Biaxial strain in its plane required for a given band gap of PtSnSe4 (single layer)

The question is which biaxial strain in its plane brings the band gap of PtSnSe4 (single layer) to 1.55 eV, within 0.01 eV. It is answered by HSE06@PBE calculations carried out with GPAW. The calculations used crystal structures relaxed with PBEsol. Runs are available at 0, +0.5, +1 and +2 % and at no intermediate or further settings.

Starting at +0.5 %, the calculated value is 1.53 eV.
Because the value is too low and one point does not give the direction, the next run is at +1 %. The result is 1.55 eV.
This is sufficiently close to the target of 1.55 eV, so the search ends after two runs.